We had 11 crystals of space group R-3m and wanted one with a Young's modulus of 269.3 GPa, give or take 10.0 GPa. Each candidate took its own PET-OMAD-S calculation in UPET, one after the other. The table below gave the mean nearest-neighbour distance for every candidate, taken from earlier calculations.

\begin{tabular}{lr}
\hline
candidate & mean nearest-neighbour distance (Å) \\
\hline
GaInSe2 & 2.819 \\
TaWB2 & 2.237 \\
TlSbTe2 & 3.131 \\
Sr2Zn4InTl & 3.038 \\
NaTlO2 & 2.345 \\
Y2ScAlN4 & 2.255 \\
MgZnO2 & 2.112 \\
NbW4 & 2.739 \\
TiTa2B6 & 1.968 \\
YSc3As4 & 2.736 \\
Al2CS & 2.207 \\
\hline
\end{tabular}

For crystals of space group R-3m, earlier results suggested that when the mean nearest-neighbour distance was larger, the Young's modulus was mostly lower. That steered the choice. The search began with GaInSe2, at 54.9 GPa. To bring the value up, the next pick had a smaller mean nearest-neighbour distance. It was Y2ScAlN4, whose mean nearest-neighbour distance was 2.255 Å, and the result was 269.2 GPa. This was the crystal we wanted, so we stopped there.